Finding the biaxial strain in the (0001) plane at which GaIn2As3 (P6_3mc) reaches a given volume per atom

The task is to determine at which biaxial strain in the (0001) plane the volume per atom of GaIn2As3 (P6_3mc) comes to 26.43 Å³ within 0.04 Å³. Each run is a PET-MAD-S 1.6 calculation in UPET 0.3.1. In this exercise the calculations can be carried out only at the settings -1, -0.5, 0, +0.5 and +1 %, so the answer must be chosen from among these values.

A first calculation at 0 % yields 26.60 Å³. At this stage the value is too high. It is known that stretching a crystal usually gives it more volume, and so the setting -1 % should bring the value closer to the target. The run gives 26.21 Å³.

The straight line through the two latest runs meets the target at about -0.44 %. Taking the nearest available setting, -0.5 %, we find 26.41 Å³. This is within the tolerance of the target, so the search ends here.